Finding the biaxial strain in the (010) plane that gives AlB2N3 (Cmc2_1) a target band gap

Calculations with TPSS in VASP 6.6.1 are used to find at which biaxial strain in the (010) plane the band gap of AlB2N3 (Cmc2_1) comes to 4.28 eV, within 0.03 eV. Before these calculations, all structures had been relaxed with r2SCAN. Runs are possible only at -1.6, -0.8, 0, +0.8 and +1.6 %.

A first calculation at 0 % yields 4.38 eV. This lies above the target. A second setting, -0.8 %, is tried to find the direction. The result is 4.21 eV. The target of 4.28 eV lies between the results for -0.8 % and 0 %, which are neighbouring settings. Neither result is within the tolerance. The closest is -0.8 %, with 4.21 eV. A straight line between the two results reaches the target at about -0.47 %.